## Biaxial strain in its plane needed for a target electron affinity in PbSe (single layer)

Goal: find the biaxial strain in its plane at which PbSe (single layer) has an electron affinity of 3.03 eV, within 0.02 eV. We use LAK calculations in VASP. The structures used here come from an earlier relaxation with PBEsol. Values are available at 0, +1.2, +2.4 and +4.8 %. Other settings have no entries.

The search begins at 0 %, with a result of 2.66 eV. The first run used a setting at one end of the range. Its result was too low. Only settings on one side are left. The next run uses +1.2 % and gives 2.76 eV. A linear estimate from the last two runs gives about +4.4 %. We run at the nearest setting, +4.8 %, and get 3.02 eV. The result is within the tolerance, so no further run is needed.

The following table gives every run in order.

| strain (%) | electron affinity (eV) |
|---|---|
| 0 | 2.66 |
| 1.2 | 2.76 |
| 4.8 | 3.02 |